We determine the strain along [010] under uniaxial stress at which Li2ScTaS4 (P2/m) attains a mean nearest-neighbour distance of 2.532 Å to within 0.001 Å, using PBE in VASP. Runs can be carried out only at -3, -1.5, 0, +1.5 and +3 %, with no intermediate settings.

The search begins at 0 %, with a result of 2.543 Å. -1.5 % is chosen next because the value is too high and stretching a crystal usually moves its atoms apart. This run gives 2.539 Å. Linear estimation from the two latest runs gives about -4.1 %. The nearest available setting is -3 %, which returns 2.532 Å. This lies within the tolerance, and the search ends after three runs.